## The band gap of crystals of three elements and the search for a given value

I searched 13 crystals of three elements for a band gap of 2.29 eV, allowing 0.10 eV. The calculations were made with HSE06@PBE in GPAW, one candidate after another. All structures had first been relaxed with PBEsol, and the calculations were made on those. The table below lists the mean atomic mass of each candidate, which was known beforehand:

| candidate | structure | mean atomic mass (u) |
|---|---|---|
| ZnGeP2 | I-42d | 50.0 |
| BaSr2O3 | P-3m1 | 60.1 |
| LiHS | Pmc2_1 | 13.3 |
| SiCO4 | P6_3mc | 17.3 |
| NbSb3O10 | Cm | 44.2 |
| MgCdSe2 | Amm2 | 73.7 |
| SnSiO4 | P-3m1 | 35.1 |
| CdPbS2 | R-3m | 95.9 |
| Rb2PdCl4 | P4/mmm | 59.9 |
| La3ReO8 | Cmcm | 60.9 |
| Li2CS3 | C2/c | 20.3 |
| AlGa3P4 | P-43m | 45.0 |
| BiSeCl | Pnma | 107.8 |

In earlier results for crystals of three elements, the mean atomic masses and band gaps mostly move in opposite directions, a higher mean atomic mass going with a smaller band gap. I used this when choosing among the candidates.

1. I began with Li2CS3, whose band gap came out as 2.56 eV.
2. Since this exceeds the target, I turned to a crystal with a higher mean atomic mass, namely SnSiO4 (35.1 u), and obtained 3.69 eV.
3. This went against the rule of thumb: with SnSiO4, the value moved further from the target. Evidently the mean atomic mass is not the only factor, and I continued. To bring the value down, the next crystal needed a higher mean atomic mass. I took BaSr2O3, with 60.1 u, and the result was 4.30 eV.
4. Contrary to the rule of thumb, BaSr2O3 moved the result away from the target. The mean atomic mass clearly does not decide the matter alone, and the search went on. As the value was too high, I moved to CdPbS2, whose mean atomic mass of 95.9 u is higher. It gave 1.35 eV.
5. The last two results, taken on a straight line, point to a mean atomic mass of about 84.5 u. With 73.7 u, MgCdSe2 comes nearest of the remaining candidates, and its result was 2.28 eV.

This is the crystal I was looking for, so the search ends here.